At which biaxial strain in the (100) plane does the minimum direct gap of Zn2As2O7 (C2/m) reach 1.98 eV, within 0.01 eV? Calculations with PBE in CP2K answer this. The available settings are limited to 0, +0.5, +1 and +1.5 %.

The search starts at 0 %, which gives 2.10 eV. With the extreme setting, the first result was too high. The search therefore continued on the one remaining side with +1 %, which gave 1.99 eV. The target of 1.98 eV is met within the tolerance, and the search is complete.